# Finding the share of Zn replaced by Cu that gives CaZn5 (P6/mmm) a chosen lattice parameter a

For CaZn5 (P6/mmm) we are looking for the share of Zn replaced by Cu that gives a lattice parameter a of 5.1213 Å, with a tolerance of 0.0100 Å. The calculations use PET-MAD-S 1.6 in UPET. The list of possible settings is short: 0, 40, 60, 80 and 100 %. Nothing outside that list can be run.

Starting at 100 %, we get 5.0528 Å. Since the first run sat at one end of the range and its value was already too low, there is only one direction left to go. So we move to 80 %, which gives 5.0864 Å. The linear estimate from the last two runs is about 59 %. We take 60 %, the nearest setting we have, which gives 5.1207 Å. That is within the tolerance of the target, so the search ends here.